Calculations with PBEsol in GPAW 26.7.0 are used to determine the shear strain between [11-20] and [0001] at which the c-axis lattice thermal conductivity at 300 K of BN (wurtzite) equals 681.57 W/(m K), within 0.70 W/(m K). The settings at which a calculation may be performed are restricted to 0, +0.75, +1.5 and +2.25 %.

The search is begun at +2.25 %, where 668.59 W/(m K) is found. The first run was made at the extreme setting, and the value obtained is too low. Only settings on one side remain, so +0.75 % is taken next. It gives 677.16 W/(m K). Drawing a straight line through the two most recent results places the target at about -0.02 %. The calculation is carried out at 0 %, the setting closest to this, giving 681.89 W/(m K). The required value, 681.57 W/(m K), is reproduced within the tolerance, and the search is concluded.